We searched for the pressure that gave HgS (zinc blende) a density of 7.256 g/cm³, within 0.020 g/cm³. The calculations used SevenNet-0 in SevenNet. The answer had to come from runs at 0, 1, 2 and 3 GPa. Those were the only settings allowed.

We started at 0 GPa. The result was 7.117 g/cm³. We had a value that was too low. The physics was clear: pressure raises the density. So 1 GPa came next. Its result was 7.269 g/cm³. This lay within the tolerance of the target, so we stopped. Interpolating between the runs, exactly 7.256 g/cm³ would have been reached at about 0.91 GPa.